**VMoTe4 (P-6m2): biaxial strain in the (0001) plane required for a specified in-plane stress**

This search looks for the biaxial strain in the (0001) plane that brings the in-plane stress of VMoTe4 (P-6m2) to 0.8 GPa, to within 0.2 GPa, using rev-vdW-DF2 calculations in VASP. Only the settings -1.5, -0.75, +0.75 and +1.5 % are supported for runs.

A first calculation at −0.75 % gives −1.0 GPa.

The current value is too low. Since more stretching needs more tensile stress, the next run uses +0.75 %, which gives 0.9 GPa.

This is within the tolerance of the target, and the search ends after two runs.

By interpolation, the setting for exactly 0.8 GPa is about +0.671 %.